We sought, among 10 films with (11-20) faces, a crystal with a net spin moment per atom of 0.8 μB, within 0.1 μB. The net spin moment per atom was calculated for one candidate at a time with PBE in Quantum ESPRESSO 7.5.

Each candidate's mean nearest-neighbour distance is already known from earlier calculations, and the values are tabulated as follows.

```
candidate       crystal structure                   film  mean nearest-neighbour distance (Å)
CrSb(11-20)             NiAs type                  6.0 Å                                2.696
FePd(11-20)                  R-3m                  5.4 Å                                2.518
CrAgS2(11-20)                 R3m                  5.3 Å                                2.344
VMnBi2(11-20)               P-3m1                  8.4 Å                                2.786
FeNi(11-20)                  R-3m                  5.0 Å                                2.431
MnCoGe(11-20)            P6_3/mmc                  4.1 Å                                2.476
Ta3V2N5(11-20)                  –  7 Å, V at the surface                                2.103
CoPd(11-20)                  R-3m                  5.4 Å                                2.467
Co2Pd(11-20)            CdI2 type                  5.3 Å                                2.416
MnCu(11-20)                  R-3m                  7.7 Å                                2.526
```

The choice of the next candidate draws on earlier results for films with (11-20) faces, in which a larger mean nearest-neighbour distance was mostly accompanied by a larger net spin moment per atom.

The first calculation, for CrSb(11-20), yields a net spin moment per atom of 1.5 μB. Since the result is too high, a candidate with a smaller mean nearest-neighbour distance was selected, namely Co2Pd(11-20) (2.416 Å), which gives 1.3 μB. Being above the target, this result points to a smaller mean nearest-neighbour distance. Ta3V2N5(11-20), with 2.103 Å, was therefore calculated next and gives 0.3 μB. Since the result is too low, a candidate with a larger mean nearest-neighbour distance was selected, namely CrAgS2(11-20) (2.344 Å), which gives 0.8 μB. This crystal is therefore the one sought, and the search ends here.